# The share of Te replaced by Se at which Pb2TeS (R-3m) attains a prescribed band gap

For Pb2TeS (R-3m), the share of Te replaced by Se is sought at which the band gap equals 0.699 eV within a tolerance of 0.009 eV. The calculations use HSE06@PBE in GPAW. Structural relaxation preceded the calculations and was carried out with PBEsol. At settings other than 0, 33.3, 66.7 and 100 %, no runs could be done.

The search begins at 66.7 %, where the result is 0.647 eV. The value lies below the target. To establish the direction of change, a further run is made at 0 %, which yields 0.806 eV. Drawing a straight line through the two most recent results gives an estimate of about 45 %. At the nearest available setting, 33.3 %, the value is 0.703 eV. This lies within the tolerance, and the search ends after three runs.